# Screening crystals that contain magnesium for a target elastic constant C12

The question is which of 15 crystals that contain magnesium has an elastic constant C12 of 27.42 GPa, within 3.00 GPa. I answer it by calculating the candidates one after another with PET-OMat-S in UPET. Here are the known values of the volume per atom for the candidates, taken from earlier calculations.

| candidate | volume per atom (Å³) |
|---|---|
| Mg2AsI (P3m1) | 27.28 |
| MgCuSe2 (R3m) | 23.78 |
| MgZn3Cd3Se7 (R3m) | 26.73 |
| Mg2ZnTeSe2 (P-3m1) | 22.26 |
| MgZn3Te2Se2 (P3m1) | 27.58 |
| LiMgCdPd (F-43m) | 17.33 |
| MgCdSn2P4 (I-4) | 25.86 |
| Mg2SbCl (P3m1) | 27.95 |
| Mg2Fe3Co3C2 (P4mm) | 10.90 |
| MgMn6Al2GaAs3 (P-6m2) | 14.35 |
| MgPb2SeS2 (P-3m1) | 24.73 |
| MgAl2O4 (spinel) | 9.74 |
| Mg3Cu3SeS5 (P3m1) | 20.93 |
| Mg5Se3S2 (I-4m2) | 25.36 |
| KMgAs (P6_3mc) | 33.59 |

Among crystals that contain magnesium, earlier results show that a larger volume per atom mostly goes with a lower elastic constant C12. I let this guide which candidate to try.

First I calculated MgZn3Te2Se2, and the elastic constant C12 is 33.13 GPa.

Above target, so the next candidate is Mg2SbCl, with a larger volume per atom of 27.95 Å³. It gives 80.30 GPa.

The rule of thumb failed for Mg2SbCl, whose result moved away from the target. The volume per atom alone does not settle it, so the search continues. Since the result is too high, I moved to KMgAs, whose volume per atom is larger at 33.59 Å³. The result is 25.11 GPa.

This is the crystal I was looking for, so the search ends after three runs.